For ScTaO4 (Pc), the pressure is changed until the density is 7.59 g/cm³, within 0.03 g/cm³. All runs are done with PBEsol in GPAW 26.7.0. Only the values 0, 3, 6 and 12 GPa can be sampled in the calculations.

We start at 0 GPa. The result is 7.48 g/cm³. The last value was too low. It is known that pressure raises the density. This points to 3 GPa as the next setting. The run gave 7.61 g/cm³. The result is within the tolerance, so the search stops. In total we made two runs. Between the runs, an interpolation puts the exact value of 7.59 g/cm³ at about 2.54 GPa.